Volume per atom of Ca3MnO4 (C2/m) as a function of biaxial strain in the (010) plane

This record follows a search for the biaxial strain in the (010) plane that brings the volume per atom of Ca3MnO4 (C2/m) to 12.50 Å³, within 0.01 Å³. All runs used LDA+U in SIESTA. Keep in mind that runs exist for -0.5, 0, +0.5 and +1 % only.

At +1 %, the first run gives 12.58 Å³.

At this point the result is too high. It is known that stretching a crystal usually gives it more volume. The search therefore continues with +0.5 %, and the value becomes 12.50 Å³. That is close enough to the target of 12.50 Å³, and the search ends after two runs.